Adjusting strain along [0001] under uniaxial stress to reach a target uniaxial stress for AlInCdO4 (R3m)

Which strain along [0001] under uniaxial stress gives AlInCdO4 (R3m) a uniaxial stress of 2.075 GPa, within 0.400 GPa? Each run is a PET-OMAD-S calculation in UPET 0.3.1. The available settings are -2, -1, +1 and +2 %, and no runs can be made at other values.

Starting at -2 %, the result is -3.790 GPa. The value so far is too low. Since more stretching needs more tensile stress, the next setting is +1 %, which gives 1.935 GPa. This meets the target within the tolerance, and no further runs are needed.